Tuning Al2GaBN4 (Pm) to a wanted volume per atom by varying the pressure

We want the pressure at which Al2GaBN4 (Pm) has a volume per atom of 9.51 Å³, give or take 0.03 Å³. The runs below use PET-OMat-S in UPET 0.3.1. The choice is limited to 0, 3, 6 and 12 GPa, so any answer has to be one of those.

A first calculation at 0 GPa comes out at 9.66 Å³.

The value so far is too high. Since pressure lowers the volume per atom, the next setting to try is 3 GPa, and that gives 9.52 Å³. That is within the tolerance, so the search stops here.